# Exercise: the strain along [010] under uniaxial stress that gives MnFeNi3Pd3 (Pmmm) a chosen mean nearest-neighbour distance

The mean nearest-neighbour distance of MnFeNi3Pd3 (Pmmm) is to reach 2.556 Å, within 0.001 Å, by a suitable choice of strain along [010] under uniaxial stress. Calculations with r2SCAN in the unnamed code find it. We may compute the crystal at 0, +0.8, +1.6 and +2.4 % and at no other setting.

Start at 0 %: the result is 2.559 Å.

Too high already at the end setting: this leaves only the settings on one side. Trying +0.8 % next gives 2.556 Å.

This is within the tolerance, and the search stops here, after two runs.